Task: tune the biaxial strain in the (0001) plane until TaNbN2 (P-6m2) has a Fermi velocity of 4.616 ×10⁵ m/s, within 0.030 ×10⁵ m/s. All runs are PBEsol in GPAW. The available settings are limited to -1.5, 0, +1.5 and +3 %, and the answer must be sought among these.

The first run, at +1.5 %, gives 4.812 ×10⁵ m/s. Too high so far. To see which direction helps, a second run at −1.5 %: 4.359 ×10⁵ m/s. The linear estimate says about +0.2 %. We ran the nearest available setting, 0 %, and got 4.614 ×10⁵ m/s. This falls within the tolerance of the target, and the search ends after three runs.

Below is the full list of runs described above, kept in run order.

| strain (%) | mean Fermi velocity (×10⁵ m/s) |
|---|---|
| 1.5 | 4.812 |
| −1.5 | 4.359 |
| 0 | 4.614 |